The in-plane stress of AlGaInP3 (Cm) as a function of biaxial strain in the (100) plane: search for the target value

At which biaxial strain in the (100) plane does the in-plane stress of AlGaInP3 (Cm) come to -2.878 GPa, within 0.300 GPa? This is answered by r2SCAN calculations carried out in VASP. Runs are restricted to -1.6, -0.8, +0.8 and +1.6 %, and no other settings can be used.

Starting at +1.6 %, the result is 2.653 GPa. It is known that more stretching needs more tensile stress. With the current value too high, -0.8 % was therefore chosen next, and -1.393 GPa was obtained. The linear estimate based on the last two runs is -1.68 %. Taking the nearest available setting, -1.6 %, yields -2.812 GPa. This result lies within the tolerance of the target value, so no further runs were made.